Goal: among 12 crystals of space group P-3m1 that contain molybdenum, find one whose maximum zone-centre phonon frequency without LO shift is 202.44 cm⁻¹ within 20.00 cm⁻¹. Method: MACE-MPA-0 calculations in MACE 0.3.16, one candidate after another.

The table below lists the mean atomic mass of each candidate, which is already known.

```
candidate	mean atomic mass (u)
CrMoC2	42.99
HfMoN2	75.61
CuMo2	85.15
W2MoO9	50.64
HfMo2N3	68.74
Pt3Mo2	155.43
FeMoP2	53.44
VMo3N4	49.35
Hf3Nb2MoN6	75.11
CrMo2N3	47.65
RuMoN2	56.26
WMoSb2	130.83
```

The choice is guided by earlier results for crystals of space group P-3m1 that contain molybdenum. In these, the crystals with a higher mean atomic mass mostly have a lower maximum zone-centre phonon frequency without LO shift. Starting with FeMoP2, we obtain 358.24 cm⁻¹. Too high. Following the rule of thumb, we pick HfMoN2, with a higher mean atomic mass of 75.61 u. The result is 470.61 cm⁻¹. The result for HfMoN2 moved away from the target, against the rule of thumb. So the mean atomic mass does not decide everything. The search continues. To lower the result, we choose a higher mean atomic mass. The candidate WMoSb2 (130.83 u) gives 99.31 cm⁻¹. Too low. Following the rule of thumb, we pick CuMo2, with a lower mean atomic mass of 85.15 u. The result is 215.85 cm⁻¹. This matches the target of 202.44 cm⁻¹ within the tolerance, so this crystal is the one we are looking for.